The target is a minimum direct gap of 1.739 eV, within 0.200 eV, among 15 crystals of three elements. We evaluate the candidates singly with G0W0@PBE in VASP. Before these calculations, we relax the crystal structures with PBEsol. We start from the mean atomic mass, which the table gives for each candidate.

| candidate | structure | mean atomic mass (u) |
|---|---|---|
| ZrHf2O6 | P-3m1 | 60 |
| HfSiC2 | P6_3mc | 58 |
| BeWO4 | F-43m | 43 |
| BaLiBi | P6_3/mmc | 118 |
| ScGaO3 | P6_3/mmc | 33 |
| KLiS2 | P6_3/mmc | 28 |
| MgHgS2 | P-4m2 | 72 |
| Zn2SeS | P3m1 | 60 |
| HfTiO4 | I-4m2 | 48 |
| HfNiSi | half-Heusler | 88 |
| NaHS | P2_1/m | 19 |
| LiBeAs | P4/nmm | 30 |
| BAsO4 | I-4 | 25 |
| LiMgAs | half-Heusler | 35 |
| BaZrO3 | cubic perovskite | 55 |

The search draws on earlier results for crystals of three elements, in which the minimum direct gap is mostly smaller where the mean atomic mass is higher. The search starts with MgHgS2 and yields 1.960 eV. The result exceeds the target. We therefore pick HfNiSi, whose mean atomic mass is higher at 88 u, and obtain 1.847 eV. The search therefore ends with this crystal after two runs.